**Matching a target volume per atom within crystals that contain oxygen**

We search among 14 crystals that contain oxygen for a crystal with a volume per atom of 13.9 Å³, within 0.3 Å³. We calculate the volume per atom for one candidate at a time with SevenNet-0 in SevenNet.

All candidates come with a known mean atomic mass, given in the following table.

```
candidate	structure	mean atomic mass (u)
ZnCuPb2O6	R3	64
YV2InO8	I-4	36
MgZnCu2O4	P3m1	35
Al2SiGeO7	Cm	24
Al5In3O12	P1	34
Sr2PbO4	I4/mmm	64
YAlIn2O6	R3	44
Sr2InAgO4	P4/mmm	58
VAlO3	R-3	25
Mg2ZnO3	C2/m	27
NiWO4	P2/c	51
Ba2CoCuO6	P-3m1	49
HfNbO4	P2_1/c	56
LiAlPb2O6	Pmm2	54
```

The choice follows a trend from earlier results: among crystals that contain oxygen, a higher mean atomic mass mostly comes with a larger volume per atom. For Sr2PbO4, the first candidate, the calculation gives 16.8 Å³. The result lies above the target, which points to Ba2CoCuO6 with its lower mean atomic mass of 49 u. It yields 14.0 Å³. This makes it the crystal sought, and the search stops here.